Screening films with (11-20) faces for a target surface energy

The question was which of these 12 films with (11-20) faces has a surface energy of 0.37 J/m², give or take 0.06 J/m². I ran the candidates one by one with PET-OMAD-S+D3(BJ) in UPET. From earlier calculations, the candidates have the following mean nearest-neighbour distances.

```
candidate,crystal structure,film,mean nearest-neighbour distance (Å)
Al2GaIn2As5(11-20),R3m,8.3 Å,2.483
MgTe(11-20),wurtzite,13.8 Å,2.730
AlGeP(11-20),P3m1,5.9 Å,2.359
CdPbTeSe(11-20),P3m1,6.9 Å,2.705
InN(11-20),wurtzite,5.4 Å,2.083
Al3As2P(11-20),P3m1,5.9 Å,2.382
Mg5SeS4(11-20),R3m,8.1 Å,2.390
In5SbP4(11-20),R3m,4.2 Å,2.521
AlGaInN3(11-20),P3m1,4.9 Å,1.883
Al2PN(11-20),P3m1,6.9 Å,1.961
GaInN2(11-20),P3m1,10.2 Å,1.955
YScAlN3(11-20),P3m1,9.5 Å,2.046
```

Among films with (11-20) faces, a larger mean nearest-neighbour distance mostly goes with a lower surface energy. That guides the choice here.

I started with AlGaInN3(11-20), which gave 2.10 J/m².

That is too high, so I picked a crystal with a larger mean nearest-neighbour distance: In5SbP4(11-20), at 2.521 Å. It gave 0.73 J/m².

A straight line through the two latest results hits the target at a mean nearest-neighbour distance of about 2.689 Å. The best match left is CdPbTeSe(11-20), at 2.705 Å, and it gave 0.37 J/m².

This one fits, so I stopped here.